For 10 crystals of space group R-3m that contain silicon, the task is to find one whose shear modulus equals 72.16 GPa within 5.00 GPa, by calculating the shear modulus of single candidates in the unnamed code with PBEsol. Values of formation energy from earlier calculations are given for all candidates in the following table.

| candidate | formation energy (eV/atom) |
|---|---|
| HfSi5N8 | −1.0177 |
| ZrSi5N8 | −0.9798 |
| ZrNbSi2 | −0.5160 |
| ZrTaSi2 | −0.4357 |
| Si4Ge | 0.0089 |
| Mg3ZnSi2O8 | −2.6281 |
| TaSiGe2 | 0.1983 |
| CoNi2IrSi8 | −0.5210 |
| Si3Ge3N8 | −0.5470 |
| HfNiSi4 | −0.4285 |

For crystals of space group R-3m that contain silicon, earlier results indicate that the shear modulus is mostly lower where the formation energy is higher. The candidates are chosen on this basis.

The search begins with Si3Ge3N8, giving 209.17 GPa. Since the value was above the target, TaSiGe2 was tried next, with a higher formation energy of 0.1983 eV/atom. The result was 52.24 GPa. A linear estimate from the last two points places the target near a formation energy of 0.1037 eV/atom. The closest remaining candidate is Si4Ge, at 0.0089 eV/atom, which yielded 59.86 GPa. A straight line through the last two results put the target at a formation energy of about −0.2968 eV/atom. Of the remaining candidates, HfNiSi4 came nearest (−0.4285 eV/atom) and gave 72.33 GPa. The result lies within the tolerance, and the crystal is taken as the one that was looked for.